# Which of the crystals of three elements meets a set effective electron mass

Among 13 crystals of three elements, we look for an effective electron mass of 1.03 mₑ within 0.02 mₑ. Candidates are run one after another with PBEsol in Quantum ESPRESSO 7.5.

Known values of the band gap, taken from earlier calculations, are given for all candidates in the table.

```json
[
  {"candidate": "K2CdH4", "structure": "I4/mmm", "band gap (eV)": 0.969},
  {"candidate": "NaScO2", "structure": "I4_1/amd", "band gap (eV)": 3.530},
  {"candidate": "CdPb3Se4", "structure": "R-3m", "band gap (eV)": 0.325},
  {"candidate": "TaInO4", "structure": "P2/c", "band gap (eV)": 3.626},
  {"candidate": "BaPb3Se4", "structure": "Pm-3m", "band gap (eV)": 0.454},
  {"candidate": "BaPbTe2", "structure": "P4/mmm", "band gap (eV)": 0.998},
  {"candidate": "Al5CuO8", "structure": "Pmna", "band gap (eV)": 0.296},
  {"candidate": "NaLiS2", "structure": "P6_3/mmc", "band gap (eV)": 0.820},
  {"candidate": "CaZn3O4", "structure": "R-3m", "band gap (eV)": 1.630},
  {"candidate": "LiSbS2", "structure": "R-3m", "band gap (eV)": 0.868},
  {"candidate": "ZnCN2", "structure": "R-3m", "band gap (eV)": 1.987},
  {"candidate": "Cs2HgSe", "structure": "Heusler", "band gap (eV)": 1.668},
  {"candidate": "KBrO3", "structure": "R3m", "band gap (eV)": 3.457}
]
```

Among crystals of three elements, a larger band gap has mostly gone with a larger effective electron mass in earlier results, and the search uses this as a guide.

We start with KBrO3, which gives 0.64 mₑ.

With the result too low, we turn to TaInO4, which has a larger band gap (3.626 eV). Result: 1.03 mₑ.

This crystal is the one sought, so the search ends after two runs.